To identify which of 9 crystals that contain oxygen reaches a mean nearest-neighbour distance of 1.878 Å within 0.010 Å, the mean nearest-neighbour distance is calculated candidate by candidate with MACE-MPA-0 as implemented in MACE 0.3.16. The table below lists the known mean atomic mass of each candidate.

| candidate | mean atomic mass (u) |
|---|---|
| Hg3SiO5 (P4/nmm) | 78.9 |
| KTi2BiO6 (I-42m) | 44.0 |
| Zr2SiGeO8 (Imm2) | 34.3 |
| Na6SbAsO8 (P23) | 28.9 |
| SiO2 (Ima2) | 20.0 |
| ZrHfNbGeO8 (P222) | 46.9 |
| Cs6CuAgO2 (P-6m2) | 100.1 |
| LiHf2InO6 (R3) | 57.5 |
| Sr3Sn2O7 (Cmcm) | 51.0 |

Earlier results indicate that, within crystals that contain oxygen, the mean nearest-neighbour distance mostly rises with the mean atomic mass: those with a higher mean atomic mass have a larger mean nearest-neighbour distance. The search was directed on this basis.

For Cs6CuAgO2, the first crystal calculated, the mean nearest-neighbour distance comes out as 3.078 Å.

The value is too high, and SiO2, having a lower mean atomic mass of 20.0 u, is therefore examined. It gives 1.620 Å.

From a straight line through the last two points, the target is expected near a mean atomic mass of 34.2 u. Among those remaining, Zr2SiGeO8 (34.3 u) is nearest, and its calculation gives 1.881 Å.

This crystal meets the target within the tolerance and is thus the one being looked for.